I am looking for the strain along [110] under uniaxial stress at which the transverse strain of GaAs (zinc blende) comes to -0.241 % (within 0.050 %), using PET-OMat-S in UPET. For this question I am limited to the settings -2.4, -1.2, +1.2 and +2.4 %, and I cannot place runs between them.

At -2.4 % I get 0.513 %. The value so far was too high. Since a crystal that is stretched in one direction usually shrinks across it, I moved to +1.2 %, on the side this points to, and obtained -0.275 %. With that, the target of -0.241 % is met within the tolerance, after two runs in total. The runs, interpolated, give about +1.04 % as the setting for exactly -0.241 %.